Among 9 crystals of space group R3m, one is sought whose lattice thermal conductivity at 300 K lies within 1 W/(m K) of 14 W/(m K). Each candidate is calculated in turn with PBEsol in the unnamed plane-wave code.

Values of transverse speed of sound from earlier calculations are given for all candidates in the table below.

```
candidate    transverse speed of sound (km/s)
Al4CdAs4S                                2.95
Ga3In2P5                                 3.06
Ga3In2N5                                 3.36
GaIn6As7                                 2.22
In7Sb3As4                                1.98
Ga2In5P7                                 2.78
MgCd4Te3Se2                              1.62
Cd3Hg2Te5                                1.45
MgPb3Te2Se2                              1.83
```

The choice is guided by earlier results for crystals of space group R3m: in most of them, a higher transverse speed of sound is accompanied by a higher lattice thermal conductivity at 300 K. First to be calculated is Cd3Hg2Te5, with 2 W/(m K). Since the value lies below the target, In7Sb3As4 is chosen for its higher transverse speed of sound of 1.98 km/s. Its result is 8 W/(m K). Below target. Next: GaIn6As7, higher transverse speed of sound (2.22 km/s). Result: 14 W/(m K). This is the crystal that was sought, and the search ends.